At which strain along [110] under uniaxial stress does the transverse strain of SiCO4 (I4_1md) reach -0.916 %, within 0.100 %? Calculations with r2SCAN in VASP answer this. Runs are possible only at the following settings: -2.4, -1.2, +1.2 and +2.4 %.

At -1.2 % the result is 0.485 %. The value so far is too high. Since a crystal that is stretched in one direction usually shrinks across it, the next run uses +1.2 %, which gives -0.475 %.

Taking the last two runs as a straight line, the target falls at about +2.3 %. The closest setting available, +2.4 %, yields -0.936 %. The result is within the tolerance, and the search stops.